Which of 15 crystals of two elements has a transverse speed of sound of 4.9 km/s, within 0.1 km/s? Each candidate is calculated in turn. The calculations use r2SCAN in VASP 6.6.1.

For each candidate, the mean nearest-neighbour distance is known from previous calculations. The table collects these values.

| candidate | structure | mean nearest-neighbour distance (Å) |
|---|---|---|
| HfSi2 | Cmcm | 2.553 |
| SnSb | rock salt | 3.067 |
| CoSi | P2_13 | 2.294 |
| PtP2 | Pa-3 | 2.252 |
| KBr | rock salt | 3.304 |
| ZrSi | rock salt | 2.702 |
| FeRh | CsCl type | 2.591 |
| Co3Au | Cu3Au type | 2.617 |
| Si3As4 | P-43m | 2.398 |
| FeSi | CsCl type | 2.363 |
| InAs | wurtzite | 2.643 |
| Co3Ni | Cu3Au type | 2.473 |
| TiSi2 | Fddd | 2.530 |
| GeC3 | P-4m2 | 1.724 |
| YB6 | Pm-3m | 1.823 |

Earlier results for crystals of two elements show a trend. Those with a larger mean nearest-neighbour distance mostly have a lower transverse speed of sound. This guides the choice. The rule applies only to crystals of two elements.

The first candidate is SnSb. Its transverse speed of sound comes out at 2.1 km/s.

This lies below the target. The search moves to a smaller mean nearest-neighbour distance. The candidate is CoSi (2.294 Å), and it gives 4.4 km/s.

Drawn straight through the last two results, the line meets the target near 2.126 Å in mean nearest-neighbour distance. PtP2 comes nearest of the rest, at 2.252 Å. The value is 3.8 km/s.

The value for PtP2 lies further off than before. Other things besides the mean nearest-neighbour distance matter. The search proceeds. Since the value falls short of the target, we pick YB6, with a smaller mean nearest-neighbour distance of 1.823 Å. Its result is 4.9 km/s.

This crystal is the one sought. The search ends.